The question is at which strain along [100] under uniaxial stress the band gap of W3MoO12 (Cm) reaches 1.657 eV, within 0.030 eV. I answered it with r2SCAN calculations in VASP 6.6.1. Any run would have to use one of -2.4, -1.2, 0, +1.2 and +2.4 %.

I started at 0 %. That gives 1.510 eV. That lies below the target. A second run at -1.2 % was needed to find the direction. It gives 1.411 eV.

That step went the wrong way. So I tried +1.2 %, on the other side. It gives 1.640 eV. This is close enough to 1.657 eV. The search ends after three runs.